We determine, with PBE calculations in CP2K 2026.2, the biaxial strain in the (001) plane that brings the band gap of GaCl2 (Pnna) to 3.727 eV within 0.020 eV. Before these calculations, all structures had been relaxed with PBEsol. Calculations are available only at -1.5, 0, +1.5 and +3 %.

The search begins at 0 %, with a result of 3.515 eV.

This falls short of the target. A second run at +1.5 % is needed to find the direction, and it gives 3.624 eV.

A straight line through the two latest runs meets the target at roughly +2.9 %. The next run is therefore at +3 %, the nearest available setting, giving 3.737 eV.

With this result inside the tolerance, the search is complete after three runs.